The question was at which biaxial strain in the (0001) plane the mean nearest-neighbour distance of KMo3S3 (P6_3/m) reaches 2.5782 Å, within 0.0009 Å. I answered it with PBEsol calculations in GPAW 26.7.0. Only -1.5, -1, -0.5 and 0 % are available as settings for these runs.

Starting at 0 %, the calculation gave 2.5886 Å.

With the current value too high, and given that stretching a crystal usually moves its atoms apart, the sensible next step was -0.5 %. It produced 2.5850 Å.

From a linear estimate through the last two runs, the target should be at about -1.44 %. At -1.5 %, the nearest available setting, the result was 2.5757 Å.

Drawing a straight line through the last two results puts the target near -1.23 %, so I went to the closest setting, -1 %, and got 2.5802 Å.

Neither of the adjacent settings -1.5 % and -1 % gets within the tolerance, although 2.5782 Å lies between what they give. The best of them is -1 %, with 2.5802 Å. By linear interpolation the target would be reached at about -1.22 %, which is not one of the available settings.